**A search over the share of Sc replaced by Zr for a wanted volume per atom of Sc2BC2 (I4/mmm)**

At which share of Sc replaced by Zr does the volume per atom of Sc2BC2 (I4/mmm) reach 12.055 Å³, within 0.007 Å³? This is answered by calculations with r2SCAN in VASP 6.6.1. We can perform runs at 0, 25, 50, 75 and 100 %, but at no other settings.

A first calculation at 75 % returns 11.991 Å³. This is too low. One run does not show which way to move, so a second run is made at 25 %. It gives 11.909 Å³. This went the wrong way. A run on the opposite side, at 100 %, gives 12.057 Å³. This value satisfies the tolerance, so the protocol stops at this point.